I sought, among 11 crystals that contain tellurium, a crystal with a band gap of 0.329 eV within 0.040 eV. The band gap was computed with PBE+D3 in Quantum ESPRESSO 7.5, one candidate at a time.

The following table summarises the formation energy of each candidate, taken from calculations carried out earlier.

| candidate | formation energy (eV/atom) |
|---|---|
| ZnCdTe2 (P-4m2) | -0.398 |
| Zn4HgTe5 (Imm2) | -0.339 |
| ZnPbTe2 (P-4m2) | -0.236 |
| MgZnCdTe3 (P3m1) | -0.543 |
| Bi2Te3 (R-3m) | -0.241 |
| Sb2Te3 (R-3m) | -0.134 |
| HgTe (rock salt) | -0.028 |
| MgZnTe2 (P-4m2) | -0.621 |
| Cd4HgTe5 (Imm2) | -0.336 |
| HgTe (wurtzite) | -0.068 |
| HgTe (NiAs type) | 0.040 |

My choice is guided by earlier results for crystals that contain tellurium, in which those with a higher formation energy mostly show a smaller band gap.

1. I began with ZnCdTe2, for which the band gap comes out as 0.864 eV.
2. Since the value exceeds the target, the next candidate should have a higher formation energy. I chose ZnPbTe2 (-0.236 eV/atom) and obtained 0.268 eV.
3. From the last two results, a linear estimate gives a formation energy of about -0.253 eV/atom for the target. The candidate left with the closest formation energy is Bi2Te3 (-0.241 eV/atom), and it gives 0.235 eV.
4. Against the tendency I had assumed, Bi2Te3 moves the value away from the target. This shows that the formation energy does not determine everything. The search continues. Since the value falls short of the target, the next candidate should have a lower formation energy. I chose Cd4HgTe5 (-0.336 eV/atom) and obtained 0.344 eV.

With this, I have found the crystal sought. The search took four runs.